The task is to find the pressure that brings the lattice parameter a of MnGaPd2 (Heusler) to 6.079 Å, within 0.010 Å. Each run uses optB86b-vdW in VASP 6.6.1. Runs are possible at 0, 5, 10 and 20 GPa only.

A first run at 0 GPa returns 6.137 Å.

The value so far is too high. Since pressure usually shortens the lattice parameters, the search moves to 10 GPa, which gives 6.025 Å.

A straight line through the two latest results meets the target near 5.2 GPa. The closest available setting is 5 GPa, which gives 6.077 Å.

This lies within the tolerance, so the search stops here.